Calculations with MACE-MPA-0 in MACE are used, one candidate at a time, to find which of 11 crystals of space group P2/m has a Debye temperature of 344.94 K to within 10.00 K.

Values of the mean nearest-neighbour distance, known from earlier calculations, are collected below for all candidates.

| candidate | mean nearest-neighbour distance (Å) |
|---|---|
| MgZn4CdO6 | 2.164 |
| CaIn2C2 | 2.286 |
| AgAuRh2 | 2.792 |
| Pb8TeSe6S | 3.102 |
| Ru5Si3Ge2 | 2.545 |
| MnCoSn2 | 2.634 |
| TaNbAs4 | 2.617 |
| Zr2HfNbO8 | 2.187 |
| HfTi2N3 | 2.153 |
| BaZrAl4Si4 | 2.574 |
| NbMoAs4 | 2.591 |

Earlier results for crystals of space group P2/m show that those with a larger mean nearest-neighbour distance mostly have a lower Debye temperature. This guides the choice among the candidates.

A first calculation for Pb8TeSe6S yields 176.40 K.

With the value too low, MnCoSn2 follows, having a smaller mean nearest-neighbour distance of 2.634 Å. It gives 338.26 K.

With this result inside the tolerance, the search among crystals ends after two runs.